### Screening crystals that contain barium to match a target elastic constant C12

In this example we had 11 crystals that contain barium and wanted to find one with an elastic constant C12 of 83.72 GPa, within 3.00 GPa. We calculated the elastic constant C12 with PET-OMat-S+D3(BJ) in UPET, one candidate at a time. For each candidate, the mean nearest-neighbour distance was available from earlier calculations, and we gathered these values into the table below.

| candidate | structure | mean nearest-neighbour distance (Å) |
|---|---|---|
| Ba4As2O | I4/mmm | 2.9028 |
| Ba2PI | R-3m | 3.3068 |
| BaTe | rock salt | 3.4975 |
| Ba4Bi2O | I4/mmm | 3.0436 |
| BaSr2AsP | P4mm | 2.9660 |
| BaZr2PbO6 | P4/mmm | 2.2604 |
| BaHfFe2O6 | R3 | 2.0580 |
| BaBeSe2 | P3m1 | 2.4523 |
| Ba6GeO8 | Fm-3m | 2.3903 |
| Ba3Se2S | P-6m2 | 3.2507 |
| BaMg2AsP | P4mm | 2.6713 |

We used a trend seen in earlier results for crystals that contain barium: those with a larger mean nearest-neighbour distance mostly had a lower elastic constant C12. This guided which candidate we picked.

Our first calculation was for BaBeSe2, which gave 25.85 GPa. The result was below the target. We therefore picked BaHfFe2O6, with a smaller mean nearest-neighbour distance of 2.0580 Å, and got 99.78 GPa. We drew a straight line through the last two results. It reached the target at a mean nearest-neighbour distance of about 2.1437 Å, so we took BaZr2PbO6, the closest remaining candidate at 2.2604 Å. It gave 89.99 GPa. A straight line through the last two results gave about 2.3900 Å for the mean nearest-neighbour distance we needed. The closest candidate still available was Ba6GeO8, at 2.3903 Å, and it gave 45.76 GPa. After four runs, the search ended without finding the crystal. The results, together with the rule we followed, put its mean nearest-neighbour distance between 2.2604 Å and 2.3903 Å. None of the remaining candidates lay in that window. The nearest value we obtained was 89.99 GPa, for BaZr2PbO6.